Tuning the band gap of Ba2Sc4ZrHfO12 (Pm) through the pressure

We ask at which pressure the band gap of Ba2Sc4ZrHfO12 (Pm) reaches 3.376 eV within 0.004 eV, and answer this with PBEsol calculations in VASP. We compute this quantity only at 0, 4, 8 and 16 GPa.

The search begins at 8 GPa, which yields 3.389 eV. Being too high, this result needs a second run to indicate the direction. At 16 GPa, we obtain 3.426 eV.

Drawing a straight line through the two latest results places the target at about 5.2 GPa. At the nearest setting, 4 GPa, we find 3.368 eV. The results for 4 GPa and 8 GPa enclose the target of 3.376 eV, but the available settings do not allow a closer approach. The nearest result comes from 4 GPa and equals 3.368 eV. Linear interpolation gives an estimate of about 5.5 GPa for the target.